## Screening crystals that contain molybdenum for a target density

Among 16 crystals that contain molybdenum, I looked for one with a density of 8.31 g/cm³ within 0.40 g/cm³, calculating the density with MACE-MPA-0 in MACE for one candidate at a time.

The following table lists the mean atomic mass, already known for every candidate.

```json
[
  {"candidate": "NaMoS3", "structure": "cubic perovskite", "mean atomic mass (u)": 43.02},
  {"candidate": "WMo3", "structure": "P4/mmm", "mean atomic mass (u)": 117.92},
  {"candidate": "TaWMo3", "structure": "Cm", "mean atomic mass (u)": 130.53},
  {"candidate": "W2MoS9", "structure": "Cmmm", "mean atomic mass (u)": 62.68},
  {"candidate": "PtMo3", "structure": "Pm-3n", "mean atomic mass (u)": 120.73},
  {"candidate": "Ti2NbMo3", "structure": "Cmmm", "mean atomic mass (u)": 79.42},
  {"candidate": "MoSiGe", "structure": "Pmn2_1", "mean atomic mass (u)": 65.55},
  {"candidate": "VAlMoGe3", "structure": "Cm", "mean atomic mass (u)": 65.29},
  {"candidate": "WMo2O9", "structure": "Cmmm", "mean atomic mass (u)": 43.31},
  {"candidate": "Ba2MoGeO6", "structure": "P4/mmm", "mean atomic mass (u)": 53.92},
  {"candidate": "TiMoN2", "structure": "R-3m", "mean atomic mass (u)": 42.96},
  {"candidate": "TiMoN", "structure": "R3m", "mean atomic mass (u)": 52.61},
  {"candidate": "TaIr2Mo5", "structure": "P-4m2", "mean atomic mass (u)": 130.64},
  {"candidate": "NbMoSiC", "structure": "P3m1", "mean atomic mass (u)": 57.24},
  {"candidate": "MoSnS4", "structure": "Imma", "mean atomic mass (u)": 57.15},
  {"candidate": "NbVMo2", "structure": "P4/mmm", "mean atomic mass (u)": 83.94}
]
```

The choice of candidates was guided by earlier results for crystals that contain molybdenum, in which a higher mean atomic mass was mostly accompanied by a higher density. The first candidate was WMo2O9, for which I obtained a density of 4.61 g/cm³. With the result too low, I selected NbVMo2, which has a higher mean atomic mass of 83.94 u. It yielded 8.80 g/cm³. A straight line through the last two results puts the target at a mean atomic mass of about 79.19 u. Of the remaining candidates, Ti2NbMo3 comes closest, at 79.42 u, and it gave 8.09 g/cm³. I find that Ti2NbMo3 satisfies the target with 8.09 g/cm³, reached after three runs in total.